# Finding a crystal with a chosen electron affinity among films with (110) faces

Which of these 15 films with (110) faces has an electron affinity of 3.98 eV, within 0.10 eV? We calculate the electron affinity with PBEsol in SIESTA, one candidate at a time.

Earlier calculations provide the band gap for all candidates, listed here.

| candidate | crystal structure | film | band gap (eV) |
|---|---|---|---|
| GeSn(110) | zinc blende | 4.3 Å, H-capped | 1.650 |
| BaAlAgH6(110) | F-43m | 5.4 Å | 1.854 |
| HgTe(110) | zinc blende | 9.3 Å | 0.989 |
| GaInTl2Se4(110) | P2/m | 17.0 Å | 0.251 |
| Na2ClF(110) | P4/mmm | 13.3 Å | 5.160 |
| SnC(110) | zinc blende | 9.0 Å, H-capped | 1.752 |
| KCl(110) | CsCl type | 7.9 Å | 4.629 |
| GaAlN2(110) | P4/mmm | 4.1 Å | 1.196 |
| Sn(110) | diamond | 9.3 Å, H-capped | 0.518 |
| Ga2SbAs(110) | – | 9 Å, As at the surface | 0.659 |
| MgSiN2(110) | I-42d | 11.4 Å | 2.758 |
| GaAgSe2(110) | I-42d | 4.2 Å | 2.275 |
| ZrSiSeO3(110) | – | 9 Å, Se at the surface | 1.207 |
| ScCoTe(110) | half-Heusler | 4.2 Å | 0.282 |
| GaAgO2(110) | I-42d | 7.2 Å | 0.745 |

The search is guided by a trend seen in earlier results for films with (110) faces, where a larger band gap mostly goes with a smaller electron affinity.

The search starts at GaAlN2(110), and the electron affinity we obtain is 3.35 eV. Too low. We therefore choose Sn(110), with a smaller band gap of 0.518 eV, and obtain 3.94 eV. The answer is Sn(110): its 3.94 eV meets the target, and we needed two runs to find it.